Which of 11 point defects in crystals that contain aluminium has a substitution energy of 3.1 eV, within 0.1 eV? The substitution energy is calculated with PBEsol in VASP, one candidate at a time.

Below are the candidates with their change in volume per atom, taken from earlier calculations.

| candidate | crystal structure | defect | change in volume (%) |
|---|---|---|---|
| AlGa2N3 | I-4m2 | Mg-doped, cell of 30 atoms | 1.44 |
| Al2O3 | R-3c | Zr-doped, cell of 40 atoms | 3.39 |
| Sc2Al | P6_3/mmc | Zn-doped, cell of 36 atoms | -0.28 |
| LiAlO2 | R-3m | P-doped, −0.75% biaxial strain in the (0001) plane, cell of 28 atoms | 4.87 |
| AlGaInP3 | Imm2 | Sb-doped, cell of 30 atoms | 2.25 |
| AlP | wurtzite | Se-doped, cell of 36 atoms | 0.54 |
| CaAl9CoAu | P-6m2 | Si-doped, cell of 24 atoms | -0.75 |
| Al2SbAs | P3m1 | Sn-doped, cell of 36 atoms | 1.29 |
| TiNbAl3Co3 | R-3m | Mn-doped, cell of 32 atoms | 0.57 |
| TiTaAl2 | Cmmm | Zr-doped, cell of 36 atoms | 0.91 |
| Al4Co2NiIr | P4/mmm | Zn-doped, cell of 32 atoms | 1.28 |

Earlier work on point defects in crystals that contain aluminium links change in volume per atom to substitution energy. A larger change in volume per atom mostly comes with a higher substitution energy. The choice of candidates follows this. We start with Sn-doped Al2SbAs, which gives 1.6 eV. This is too low. The next candidate should have a larger change in volume per atom. Sb-doped AlGaInP3, at 2.25 %, gives 1.0 eV. Sb-doped AlGaInP3 does not follow the rule of thumb. Its result lies further from the target. The change in volume per atom is clearly not the only factor, and the search goes on. Since the result is too low, the next choice is Zr-doped Al2O3, with a larger change in volume per atom of 3.39 %. The calculation gives 3.0 eV. The result matches the target within the tolerance. The search ends with this crystal after three runs.